**Finding the biaxial strain in the (100) plane that gives LiNbZnO4 (P4_122) a chosen density**

The question here is at which biaxial strain in the (100) plane the density of LiNbZnO4 (P4_122) reaches 4.698 g/cm³, within 0.005 g/cm³. I answered it with SevenNet-0 calculations in SevenNet. Results can be computed for -1, -0.5, 0, +0.5 and +1 %, but not for any other setting.

I started at -0.5 %. This gives 4.721 g/cm³. So far the result is too high. Since stretching a crystal usually lowers its density, the next setting should be +0.5 %. The run with +0.5 % gives 4.669 g/cm³. I drew a straight line through the last two results. It meets the target at about -0.06 %. The nearest setting is 0 %, which gives 4.695 g/cm³. This result is within the tolerance of the target. The search ends here.